# Target strain normal to the plane for ZrO2 (Pca2_1) and the biaxial strain in the (001) plane that gets there

Aim: find the biaxial strain in the (001) plane at which ZrO2 (Pca2_1) has a strain normal to the plane of 0.671 %, within 0.100 %. The runs use rigid-ion Morse in LAMMPS 22 Jul 2025. Worth bearing in mind that runs are limited to -2, -1, +1 and +2 %.

At +2 % the calculation returns -1.155 %. -1 % was chosen next because a crystal that is stretched in a plane usually gets thinner across it and the last value was too low. It comes out at 0.633 %. This meets the target of 0.671 % to within the tolerance, and the search ends.